A crystal is sought among 10 crystals of space group Pm-3n that contain molybdenum whose density lies within 0.20 g/cm³ of 9.60 g/cm³. The candidates are calculated in turn with PBE, run in GPAW.

Known mean atomic masses of the candidates:

| candidate | mean atomic mass (u) |
|---|---|
| MoGe3 | 78.46 |
| Mo3Si | 78.98 |
| AlMo3 | 78.71 |
| IrMo3 | 120.02 |
| AgMo3 | 98.93 |
| OsMo3 | 119.52 |
| GaMo3 | 89.39 |
| Mo3Ge | 90.12 |
| PtMo3 | 120.73 |
| TiMo3 | 83.93 |

The choice is guided by a trend seen in earlier results for crystals of space group Pm-3n that contain molybdenum: where the mean atomic mass is higher, the density is mostly higher. We start with AgMo3, which gives 10.28 g/cm³. The result is above the target. The next candidate should have a lower mean atomic mass, and Mo3Ge (mean atomic mass 90.12 u) gives 9.83 g/cm³. A linear estimate places the target near a mean atomic mass of 85.62 u. The next candidate is TiMo3 (83.93 u), the closest of those remaining, with a result of 8.71 g/cm³. Joining the last two results by a straight line gives a mean atomic mass of about 88.85 u for the target. Among those left, GaMo3 is closest, at 89.39 u, and it gives 9.71 g/cm³. Since this value is within the tolerance of the target, the crystal is the one sought, found after four runs.